Finding the biaxial strain in its plane that gives In2PBr (single layer) a target mean nearest-neighbour distance

This brief looks for the biaxial strain in its plane at which In2PBr (single layer) has a mean nearest-neighbour distance of 2.662 Å, to within 0.001 Å. The calculations use PBE+D3(BJ) and are run with Quantum ESPRESSO. For reference, the available settings are -1.2, 0, +1.2 and +2.4 %, and no others.

The first run, at +1.2 %, gives 2.674 Å.

So far the result is too high, and stretching a crystal usually moves its atoms apart. The search therefore continues with -1.2 %, and the value becomes 2.662 Å. With this, the target of 2.662 Å is reached within the tolerance, and no further runs are needed.